Using PBE in Quantum ESPRESSO, we look for the biaxial strain in the (010) plane at which Si3Ge3N8 (C2) reaches a minimum direct gap of 2.57 eV, allowing 0.02 eV either way. Only a fixed set of settings is available for runs, namely -2.4, -1.2, 0, +1.2 and +2.4 %.

At 0 %, the first calculation gives 2.86 eV. The value is too high, but one run does not show the direction. We try +2.4 % next and get 2.56 eV. This is close enough to the target of 2.57 eV, which ends the search after two runs. Interpolated between the runs, exactly 2.57 eV falls at about +2.32 %.